Aim: to find the pressure at which the volume per atom of VGaGeC (P3m1) reaches 15.26 Å³, within 0.04 Å³. Method: PET-OMat-S calculations in UPET 0.3.1. Only the settings 0, 1.5, 3 and 4.5 GPa are available for the calculations.

An initial run at 0 GPa returns 15.54 Å³.

The current result is too high. It is known that pressure lowers the volume per atom, so the search moves to 1.5 GPa, where the value is 15.24 Å³. This meets the target of 15.26 Å³ within the tolerance, and the search stops here.